Determination of the biaxial strain in the (001) plane that yields a prescribed mean nearest-neighbour distance in WSiGe (I4mm)

Calculations with PET-OMAD-S in UPET are used to find the biaxial strain in the (001) plane for which WSiGe (I4mm) attains a mean nearest-neighbour distance of 2.615 Å, to within 0.001 Å. The settings considered here are restricted to 0, +0.5, +1 and +1.5 %.

The first run, at 0 %, yields 2.624 Å. The first calculation used the setting at one end of the range and gave a value above the target. The search was accordingly restricted to the remaining side, where +0.5 % yielded 2.622 Å. The previous step fell short in the right direction. The next run is therefore made at +1 %, giving 2.620 Å. The change was in the correct direction but insufficient. A run further on, at +1.5 %, yields 2.615 Å. The target is thus reached within the tolerance, and the search was completed after four runs.

The following table gathers every run reported here, in order of execution.

| strain (%) | mean nearest-neighbour distance (Å) |
|---|---|
| 0 | 2.624 |
| 0.5 | 2.622 |
| 1 | 2.620 |
| 1.5 | 2.615 |